**Tuning the maximum zone-centre phonon frequency without LO shift of HgZnTe2 (R3m) by biaxial strain in the (11-20) plane**

We look for the biaxial strain in the (11-20) plane that brings the maximum zone-centre phonon frequency without LO shift of HgZnTe2 (R3m) to 141.3 cm⁻¹, within 1.0 cm⁻¹, calculating each setting with MACE-MPA-0 in MACE. The settings available for the runs are 0, +1.2, +2.4 and +3.6 %, and no others.

The search opens with a run at +3.6 %, which gives 138.8 cm⁻¹.

The value from the first run, made at the extreme setting, is too low. With only one direction left, we take +2.4 % next. The result is 144.1 cm⁻¹.

The search stops here. The results for +2.4 % and +3.6 %, adjacent settings, enclose the target of 141.3 cm⁻¹, but neither is close enough. We record +3.6 %, with 138.8 cm⁻¹, as the closest, and estimate by linear interpolation that the target would be reached at about +3.0 %.